**Which of the crystals that contain lead meets a target volume per atom**

Here we search 16 crystals that contain lead for a volume per atom of 35.318 Å³, to within 0.700 Å³. Each candidate is calculated in turn with optB86b-vdW, using VASP. Each candidate's mean atomic mass is already available. Here they are.

| candidate | mean atomic mass (u) |
|---|---|
| PbBr2 (Cmce) | 122.34 |
| PbZrO3 (P4mm) | 69.28 |
| SnPbAs2 (R3m) | 118.94 |
| LiPb (Fd-3m) | 107.07 |
| MgPbS2 (P3m1) | 73.91 |
| SnPbSeS (Pmm2) | 109.24 |
| SiPb (NiAs type) | 117.64 |
| GaPb (I-4m2) | 138.46 |
| GePbP2 (R3m) | 85.44 |
| Sn4PbS5 (I4/mmm) | 84.23 |
| PbO (P4/nmm) | 111.60 |
| ZnPbSe2 (P3m1) | 107.63 |
| PbO (Pmn2_1) | 111.60 |
| MgPb5Te3Se3 (P3m1) | 140.00 |
| GeSnPb3C3 (P3m1) | 106.12 |
| ZnPbTe2 (P3m1) | 131.94 |

Among crystals that contain lead, a higher mean atomic mass has mostly gone with a larger volume per atom in earlier results. That is used here to pick candidates.

We start with PbZrO3. Its volume per atom comes out at 14.620 Å³. That is too low, so a crystal with a higher mean atomic mass is next: ZnPbTe2, whose mean atomic mass is 131.94 u. It gives 36.322 Å³. The last two results, taken on a straight line, suggest a mean atomic mass of roughly 129.04 u. Nearest to that among the rest is PbBr2 (122.34 u), giving 35.635 Å³. That is a match, which ends the search after three runs.